## Adjusting share of O replaced by F to reach a target distance to the site's neighbours in RuO2 (rutile)

For RuO2 (rutile), the share of O replaced by F is varied until the distance to the site's neighbours comes to 2.1308 Å within 0.0060 Å, with each run calculated by CHGNet 0.3.0 in the chgnet package. At present, the calculations can be carried out at 0, 6.25, 12.5 and 25 % only.

Starting at 6.25 %, the calculation gives 2.1135 Å. Since the value is too low and a single run gives no direction, 0 % is tried next, with a result of 1.9902 Å. That step went the wrong way, so the next run is at 12.5 %, on the other side. It gives 2.1298 Å. Here the result falls within the tolerance around the target 2.1308 Å, and the search ends.

In the table that follows, each run described so far is listed in the order in which it was made.

```
share replaced (%)  mean distance to neighbours (Å)
6.25                                         2.1135
0                                            1.9902
12.5                                         2.1298
```